Among 14 crystals that contain gold, which one has a volume per atom of 18.27 Å³, within 0.30 Å³? I find out with WC calculations in Quantum ESPRESSO 7.5, one crystal at a time.

The mean atomic mass of each candidate is already known and listed below.

| candidate | mean atomic mass (u) |
|---|---|
| Au2O (Pn-3m) | 137 |
| In2Au (antifluorite) | 142 |
| CuAuBiSb (P3m1) | 148 |
| CdAu (NiAs type) | 155 |
| In2Ni2Au (P3m1) | 109 |
| AuSn (NiAs type) | 158 |
| CuAuSnBi (P3m1) | 147 |
| Ga2Au (antifluorite) | 112 |
| ScAuGe (P6_3mc) | 105 |
| Ti3Au (Cu3Au type) | 85 |
| CuAu (P4/mmm) | 130 |
| LiAu (NiAs type) | 102 |
| In2Cu2Au (P3m1) | 111 |
| ZnAu (CsCl type) | 131 |

Earlier results for crystals that contain gold show that those with a higher mean atomic mass mostly have a larger volume per atom. I use this to choose the next candidate.

I start with CuAuSnBi. The calculation gives 21.80 Å³. Since the value is too high, I move to Ga2Au, whose mean atomic mass is lower at 112 u. The result is 18.87 Å³. I draw a straight line through the last two points and read off a mean atomic mass of about 105 u. Among those left, ScAuGe (105 u) is nearest, and I get 18.28 Å³. With this result I have found the crystal I was looking for.